The aim is to find the strain along [001] under uniaxial stress at which the density of HfTaNbN3 (Imm2) reaches 12.15 g/cm³, within 0.01 g/cm³. This is determined from PBE calculations in VASP. Only the following settings can be computed: 0, +1.2, +2.4 and +3.6 %.

A first run at 0 % yields 12.28 g/cm³. The last result is too high. Given that stretching a crystal usually lowers its density, the search moves to +1.2 %. This setting yields 12.21 g/cm³. The last two runs define a straight line that meets the target at about +2.2 %. Running at the nearest available setting, +2.4 %, gives 12.15 g/cm³. This meets the target within the tolerance. The search ends after three runs.